A search was made among 9 crystals that contain oxygen for a band gap of 3.98 eV, within 0.20 eV, with each candidate calculated in turn using HSE06 in the unnamed plane-wave code.

Previously calculated values of the mean nearest-neighbour distance for the candidates were as follows.

| candidate | structure | mean nearest-neighbour distance (Å) |
|---|---|---|
| MgTi2O5 | Cmcm | 1.88 |
| Pb3O4 | Pbam | 2.20 |
| TiO2 | Fd-3m | 1.80 |
| Zn2GeSnO6 | R3 | 1.94 |
| La2YO2 | I4/mmm | 2.70 |
| LaNbO4 | I4_1/a | 1.96 |
| SnO2 | Pbcn | 2.03 |
| KSrNb2O6 | P4/mmm | 2.16 |
| HfSnO4 | I4_1md | 2.07 |

Earlier work on crystals that contain oxygen had shown a general tendency for a larger mean nearest-neighbour distance to accompany a smaller band gap, and the search followed this tendency.

The first candidate was MgTi2O5, whose band gap came out as 4.54 eV.

The value lay above the target, so the search moved to a larger mean nearest-neighbour distance. For LaNbO4, with 1.96 Å, the calculation gave 5.88 eV.

Against the expected tendency, LaNbO4 gave a value further from the target, so the mean nearest-neighbour distance could not account for everything. Being too high, the result led to the choice of Pb3O4, a crystal with a larger mean nearest-neighbour distance of 2.20 Å, which yielded 2.04 eV.

A straight line through the last two results put the target at a mean nearest-neighbour distance of about 2.08 Å. Of the candidates left, HfSnO4 came nearest, at 2.07 Å, and it gave 4.11 eV.

This result identified the crystal that had been sought, after four runs.